# GaSb (zinc blende): finding the thickness of a film with (110) faces that gives a chosen minimum direct gap

The target is a minimum direct gap of 0.733 eV for GaSb (zinc blende), to within 0.030 eV. Runs with LDA in CP2K 2026.2 at different values of the thickness of a film with (110) faces are used to locate it. We were able to run the calculations at 4.3, 8.6, 13 and 17.3 Å, and at no other settings.

Starting at 8.6 Å, we obtain 1.033 eV. This is too high, and a single run does not show which way to go. A second run at 17.3 Å gives 0.605 eV. The values at 8.6 Å and 17.3 Å lie on opposite sides of the target, so 13 Å is chosen next. The result is 0.743 eV. The result is close enough to the target of 0.733 eV, and the search stops after three runs.